### Which of the crystals of space group Amm2 reaches the wanted volume per atom

Which of 12 crystals of space group Amm2 has a volume per atom of 8.728 Å³, within 0.800 Å³? The volume per atom is calculated with PET-OMat-S in UPET, one candidate at a time. The mean atomic mass of every candidate is known beforehand:

| candidate | mean atomic mass (u) |
|---|---|
| KYHf2Se6 | 96 |
| TaRe2Mo2P5 | 90 |
| Ta2SiGe3 | 101 |
| Ba2AlSb | 106 |
| FeIrP | 93 |
| LiZr2FeO6 | 34 |
| Mn3Co3Ge2 | 61 |
| GeC7 | 20 |
| Ta2SN | 102 |
| Ta2V3CN4 | 58 |
| NiCuBC | 36 |
| La2Ga4FeNi | 84 |

For crystals of space group Amm2, earlier results show that the volume per atom is mostly larger where the mean atomic mass is higher. This helps in choosing which candidate to try.

The first candidate is Ta2SN. Its volume per atom comes out as 14.186 Å³. Too high. The search moves to a lower mean atomic mass and takes La2Ga4FeNi (84 u). Its result is 20.287 Å³. The value for La2Ga4FeNi moved the wrong way. The rule of thumb based on the mean atomic mass is only a guide, and the search continues. Since the value is too high, NiCuBC is chosen next for its lower mean atomic mass, 36 u. It gives 8.571 Å³. This is the crystal the search was aiming for.